# Identification of a crystal with a given ionisation energy among films with (110) faces

Calculations with HSE06@PBE in GPAW are used to find, among 13 films with (110) faces, one with an ionisation energy of 4.67 eV within 0.10 eV. Each calculation treats a single candidate. The structures used here are those obtained earlier by relaxation with PBEsol. From earlier calculations, the band gap of the candidates is as follows.

```
candidate,crystal structure,film,band gap (eV)
GeS2(110),I-42d,9.8 Å,3.10
SnSiO4(110),C222_1,5.1 Å,4.42
MgZnO2(110),–,"8 Å, Zn at the surface",2.98
Si2N2O(110),Cmc2_1,9.4 Å,5.17
CdGeP2(110),I-42d,10.1 Å,1.56
HfNF(110),half-Heusler,9.1 Å,4.27
BN(110),zinc blende,6.4 Å,3.74
SrCaF4(110),–,"8 Å, Ca at the surface",7.65
CdTe(110),zinc blende,13.8 Å,1.96
KF(110),rock salt,15.0 Å,6.67
SrPbF4(110),–,"8 Å, Pb at the surface",5.72
BeO(110),P4_2/mnm,4.9 Å,6.81
ZnSnSb2(110),–,"9 Å, Sb at the surface",0.46
```

Within films with (110) faces, those with a larger band gap have in earlier results mostly shown a higher ionisation energy. The next candidate is chosen with this in mind.

The first calculation, for Si2N2O(110), yields an ionisation energy of 7.68 eV.

The value lies above the target. Choosing a smaller band gap, the next candidate is ZnSnSb2(110) at 0.46 eV, giving 4.73 eV.

With this result the search among the crystals is complete, after two runs.